## Locating a desired electronic permittivity among crystals that contain oxygen

We sought, among 10 crystals that contain oxygen, one with an electronic permittivity of 3.29, within 0.10. The electronic permittivity was calculated for one candidate at a time, using r2SCAN in the unnamed code.

Values of the band gap from earlier calculations are available for all candidates and are collected in the table below.

\begin{tabular}{lrr}
\hline
candidate & structure & band gap (eV) \\
\hline
In2O3 & R-3c & 1.8 \\
SrTiO3 & I4/mcm & 2.3 \\
MgGa2O4 & R3m & 3.3 \\
Ba2TiSnO6 & Fm-3m & 3.4 \\
ZrHfO4 & P-4m2 & 4.9 \\
Ba2ZrTiO6 & Fm-3m & 2.8 \\
SiO2 & P3\_221 & 6.6 \\
Si2SnO6 & C2 & 4.1 \\
LuBO3 & R-3c & 5.7 \\
Hf3SnO8 & I-42m & 4.4 \\
\hline
\end{tabular}

In earlier results for crystals that contain oxygen, those with a larger band gap were mostly found to have a lower electronic permittivity, and the candidates were selected accordingly.

We began with SrTiO3, whose electronic permittivity comes out as 5.65. Being too high, the value calls for a larger band gap. For LuBO3, with 5.7 eV, the result is 3.26. Since its value matches the target of 3.29 within the tolerance, this crystal is the one that was looked for.